This search targets a mean nearest-neighbour distance of 2.86 Å (within 0.01 Å) for CaMgGe (half-Heusler) by varying the biaxial strain in the (111) plane. All runs use r2SCAN in GPAW 26.7.0. I could only run calculations at -3, -2, -1 and 0 %, so the answer is restricted to these settings.

A first calculation at 0 % results in 2.93 Å. At this point my result was too high. It is known that stretching a crystal usually moves its atoms apart, so the next setting I chose was -2 %, and it yielded 2.88 Å. From a linear estimate based on the last two runs, I expect the target near -2.8 %. I run the closest available setting, -3 %, and obtain 2.86 Å. The result agrees with 2.86 Å within the tolerance, which concluded the search. In total I made three runs.

The following table collects these runs in the order I made them.

```
strain (%)  mean nearest-neighbour distance (Å)
0                                          2.93
-2                                         2.88
-3                                         2.86
```